The aim here is to find the biaxial strain in the (0001) plane at which the minimum direct gap of GeSiC2 (P3m1) reaches 3.399 eV, within 0.005 eV. This is done with calculations using r2SCAN in VASP. No settings other than -1, 0, +1 and +2 % can be used in the calculations.

At 0 %, the first calculation gives 3.486 eV. The value is above the target. Since a single run does not show the direction, a second run at -1 % is needed, and it gives 3.502 eV.

The last step went the wrong way, so the next run is at +1 %, on the other side. It gives 3.452 eV. The result is closer but still short of the target, so the next run is at +2 %, further in the same direction. It gives 3.402 eV. The run at +2 % gives 3.402 eV, which is close enough to 3.399 eV. This took four runs.